**Control of the volume per atom of TiMoN2 (P6_3/mmc) by the biaxial strain in the (0001) plane**

For TiMoN2 (P6_3/mmc), the biaxial strain in the (0001) plane is sought at which the volume per atom comes to 9.43 Å³ within 0.02 Å³. The runs use PBE in the unnamed plane-wave code. Calculations are available only at the following settings: -3, -2, -1 and 0 %.

At 0 %, the first run yields 9.91 Å³.

It is known that stretching a crystal usually gives it more volume. As the value is too high, the search moves to -1 % and obtains 9.75 Å³.

Drawing a straight line through the last two results puts the target near -3.0 %. At -3 %, the nearest setting, the value is 9.44 Å³.

The target of 9.43 Å³ is thus met within the tolerance, and the search stops here.